# Searching crystals of space group R32 for a target band gap

Using GPAW with PBE, we calculate the band gap of 11 crystals of space group R32 one at a time, until one reaches 4.64 eV within 0.20 eV. The structures had been relaxed beforehand with PBEsol.

The table below lists the mean atomic mass of each candidate, which is already known.

\begin{tabular}{lr}
\hline
candidate & mean atomic mass (u) \\
\hline
BaAl2B2O7 & 27 \\
Na2NbNO6 & 25 \\
GaInTe3 & 113 \\
GaInO3 & 47 \\
ScIn3O6 & 49 \\
GaInS3 & 56 \\
GaInSe3 & 84 \\
Ni3S2 & 48 \\
AlGaB2O6 & 21 \\
CaZrRu2O6 & 43 \\
BaHfAl2O6 & 47 \\
\hline
\end{tabular}

For crystals of space group R32, earlier results mostly pair a higher mean atomic mass with a smaller band gap. Candidates are picked with this in mind.

1. Starting from GaInS3, the calculated band gap is 0.47 eV.
2. With the result too low, we turn to AlGaB2O6, which has a lower mean atomic mass (21 u). Result: 4.63 eV.

The search is therefore over: this crystal meets 4.64 eV.